Solution: choosing one of the crystals that contain chlorine by its mean nearest-neighbour distance

Question: which of these 15 crystals that contain chlorine reaches a mean nearest-neighbour distance of 3.04 Å, within 0.04 Å? I answer it by calculating candidates one by one with SevenNet-l3i5 in SevenNet.

The table lists the mean atomic mass, which I already have for all candidates.

```
candidate      structure  mean atomic mass (u)
NaClO3             P2_13                  21.3
Na6Te2ClO8F        Fm-3m                  32.0
Mg4Cr4P4BrCl3       Imm2                  38.5
Cs2LiScCl6          R-3m                  53.0
Ca2FeClO3         P4/nmm                  31.3
ZrCrN2Cl            F222                  41.3
Sr2SbCl           P4/mmm                  83.1
CaBrCl              Cmmm                  51.8
BaSrNCl              R3m                  68.6
TiBrCl            P4/nmm                  54.4
Ba2TlPCl2          P-6m2                  96.8
Bi2SeCl2O          P-4m2                  97.3
Pd2NCl              P4_2                  65.6
Y4AsClO4            C2/m                  53.0
CsRbClF             P4mm                  68.2
```

Earlier results for crystals that contain chlorine show that those with a higher mean atomic mass mostly have a larger mean nearest-neighbour distance. I use this to choose the next candidate. I start with Ba2TlPCl2, whose mean nearest-neighbour distance comes out as 3.29 Å. Too high. I move to a lower mean atomic mass and choose Sr2SbCl (83.1 u), which gives 3.04 Å. The result for Sr2SbCl, 3.04 Å, reaches the target of 3.04 Å after two runs in total.